Our target is a formation energy of −2.675 eV/atom, within 0.090 eV/atom, among 8 crystals of space group C2/m. Candidates are calculated one at a time with r2SCAN in GPAW.

Below, the candidates are listed together with their known mean atomic mass.

| candidate | mean atomic mass (u) |
|---|---|
| ScBN2 | 21 |
| CaV2O6 | 26 |
| TiAl6W | 49 |
| Pb4TeSe3 | 149 |
| Sn6Te2SeS3 | 95 |
| LaCO | 56 |
| Ta3WC4 | 97 |
| Zn3CoF8 | 34 |

We are guided by earlier results for crystals of space group C2/m, in which a higher mean atomic mass mostly came with a higher formation energy.

We begin with LaCO, whose formation energy comes out at −2.159 eV/atom. The result exceeds the target, which points to a lower mean atomic mass. We therefore take Zn3CoF8 (34 u) and obtain −2.478 eV/atom. To bring the result down, we pick a crystal with a lower mean atomic mass, namely CaV2O6 (26 u), and obtain −2.786 eV/atom. At this point the search ends without a match. Going by the results so far and the rule that guided the search, the crystal we are looking for should have a mean atomic mass between 26 u and 34 u, yet none of the untried candidates falls in that range. The closest we came was CaV2O6, with −2.786 eV/atom.